## Searching crystals that contain oxygen for a target band gap

I looked for a crystal among 12 crystals that contain oxygen with a band gap of 3.679 eV, give or take 0.200 eV. Each candidate was calculated in turn with MS2 in GPAW. The crystal structures were relaxed with PBEsol before these calculations. Known mean atomic mass of the candidates:

```
candidate,structure,mean atomic mass (u)
SiGeO4,F-43m,27
Li2TiWO6,R3,34
SiGeO4,C2,27
LuAlO3,P3m1,50
AlGaCu2O4,P-3m1,36
SiGeO4,I-4,27
TlCuO2,P6_3/mmc,75
Sc2O3,C2/m,28
MgSnO3,R-3,38
TiPbTeO2,P4mm,83
AlGa3O6,Cm,33
KLaTiRuO6,P4mm,42
```

In earlier results for crystals that contain oxygen, the band gap is mostly smaller when the mean atomic mass is higher. This trend guides the choice. I started with SiGeO4 (I-4), which gives 5.220 eV. To bring the value down I chose KLaTiRuO6, with a higher mean atomic mass (42 u). It gives 0.000 eV. A straight line through the last two results puts the target at a mean atomic mass of about 31 u. The nearest candidate left is AlGa3O6 (33 u), and it gives 2.963 eV. Since the result is below the target, I picked Sc2O3, with a lower mean atomic mass of 28 u. Its result is 4.291 eV. After four runs, the search ends without a match. Going by the results so far and the rule I used to pick candidates, the crystal I am after should have a mean atomic mass between 28 u and 33 u, but none of the untried candidates falls in that range. The closest I got was Sc2O3, at 4.291 eV.